From a set of 11 crystals of space group P-43m, a crystal with a mean nearest-neighbour distance of 2.584 Å is sought, with a tolerance of 0.020 Å. The mean nearest-neighbour distance is computed for one candidate at a time using r2SCAN in the unnamed plane-wave code. The mean atomic mass is already known for each candidate and is listed in the following table.

| candidate | mean atomic mass (u) |
|---|---|
| Sc3AlN4 | 27.2 |
| Hg3PbSe4 | 140.6 |
| V4Fe4BiSb3 | 83.5 |
| Ga4P3N | 48.2 |
| Mg3CdSe4 | 62.7 |
| In4Sb3P | 106.9 |
| Zn3HgTe4 | 113.4 |
| Zr4PdPt3Ge4 | 112.3 |
| Hf4PdPt3Ge4 | 141.3 |
| Ti4PdPt3Ge4 | 97.8 |
| SiGe7 | 67.1 |

Previous calculations on crystals of space group P-43m show a tendency for the mean nearest-neighbour distance to be larger when the mean atomic mass is higher. This tendency informs the choice of the next candidate.

For Zr4PdPt3Ge4, the first crystal considered, the calculation gives 2.663 Å. This is too high, so a crystal with a lower mean atomic mass is chosen next: Ti4PdPt3Ge4, with a mean atomic mass of 97.8 u. It gives 2.566 Å. This crystal is therefore the one sought, and the search ends after two runs.